## Biaxial strain in the (001) plane and the volume per atom of ScInN2 (C2/m)

The question here is at which biaxial strain in the (001) plane the volume per atom of ScInN2 (C2/m) comes within 0.1 Å³ of 11.6 Å³. I answered it with PET-OMAD-S calculations in UPET 0.3.1. I can only run the calculation at the following settings: -1.6, -0.8, 0, +0.8 and +1.6 %.

At 0 %, the first run gives 11.9 Å³. So far the value is too high. Since stretching a crystal usually gives it more volume, I moved to -0.8 %, which gives 11.8 Å³. Drawing a straight line through the last two points puts the target at about -2.40 %. At -1.6 %, the closest available setting, the result is 11.6 Å³. I accepted this value, since it lies within the tolerance, and made no further runs.